# Finding the biaxial strain in the (001) plane at which Ge3N4 (Fd-3m) attains a target density

To find the biaxial strain in the (001) plane that gives Ge3N4 (Fd-3m) a density of 6.24 g/cm³ within 0.01 g/cm³, I ran a series of PBE+D3(BJ) calculations with VASP. I could run the calculations only at the following settings: -1.5, -0.75, 0, +0.75 and +1.5 %.

The starting point was 0 %, where the value came out as 6.35 g/cm³. The last result was too high, and because stretching a crystal usually lowers its density, the following run used +1.5 %. It returned 6.24 g/cm³. With this value inside the tolerance, I ended the search, having made two runs.